## Search over biaxial strain in the (001) plane for a target minimum direct gap in BaCaSn2O6 (P4/mmm)

This section follows a search for the biaxial strain in the (001) plane that brings the minimum direct gap of BaCaSn2O6 (P4/mmm) to 2.722 eV, with a tolerance of 0.030 eV, based on LDA runs in GPAW. Runs are available at -2.4, -1.6, -0.8 and 0 % and at no other settings, which means the setting in question can only be one of these.

The initial run is made at 0 % and gives 2.317 eV. The first run sat at one end of the available settings, and its value came out too low. That left settings on one side only, so the search moved to -1.6 %, which gave 2.623 eV.

A straight line through the last two runs reaches the target at about -2.12 %, so the nearest available setting, -2.4 %, is taken next and gives 2.777 eV. Here the search stops short of success: the target 2.722 eV lies between the results for -2.4 % and -1.6 %, with no setting in between, and neither result is within the tolerance. The closer one is -2.4 %, at 2.777 eV, and linear interpolation suggests about -2.11 %.